Which of the crystals that contain selenium has the wanted band gap

This entry records a search among 12 crystals that contain selenium for a band gap of 0.78 eV, within 0.08 eV. I run rSCAN in GPAW 26.7.0 for one candidate at a time. The geometries come from an earlier relaxation with PBEsol.

The candidates and their mean atomic masses, which are already known:

| candidate | structure | mean atomic mass (u) |
|---|---|---|
| ZnAl2Se4 | I-4 | 62.18 |
| ZrTiSe4 | I-4m2 | 75.83 |
| MgCdSe2 | I-42d | 73.66 |
| Fe2TeSe | P-6m2 | 79.57 |
| Zn2SeS | P3m1 | 60.45 |
| CuBiSe2 | R3m | 107.62 |
| SnPbTeSe | P4/mmm | 133.12 |
| HgAl2Se4 | I-4 | 81.49 |
| MnSe | NiAs type | 66.95 |
| GeTeSe4 | Cmmm | 86.02 |
| InTlSe2 | I4/mcm | 119.29 |
| Cd2HgSeS2 | Imm2 | 94.75 |

The choice is guided by earlier results for crystals that contain selenium, where a higher mean atomic mass has mostly come with a smaller band gap.

My first calculation is for HgAl2Se4. The result is 2.02 eV.

To bring the value down I go to a higher mean atomic mass: CuBiSe2 at 107.62 u gives 0.00 eV.

Drawing a straight line through the two most recent results, the target corresponds to a mean atomic mass of roughly 97.53 u. Of the candidates left, Cd2HgSeS2 (94.75 u) is nearest, and its result is 0.72 eV.

That matches the target of 0.78 eV, so the search ends here after three runs.